The transverse speed of sound of LiBr (rock salt) should come to 2.062 km/s, within 0.100 km/s. Runs with PBEsol in VASP search for the share of Li replaced by Cs that gives it. Runs are possible only at 0, 25, 50, 75 and 100 %.

At 100 %, the first run gives 1.232 km/s. The opening run took the outermost setting and fell short of the target. This leaves a single direction open. Moving to 50 % gives 1.452 km/s. The last step moved toward the target but fell short, so the next run is at 25 %, further on. It gives 1.681 km/s. The step helped but was too small, so 0 % is tried next and gives 2.291 km/s. Between the neighbouring settings 0 % and 25 % the result crosses the target 2.062 km/s, yet both miss the tolerance. 0 % is the closest, at 2.291 km/s, and a straight line between the two results meets the target at roughly 9 %.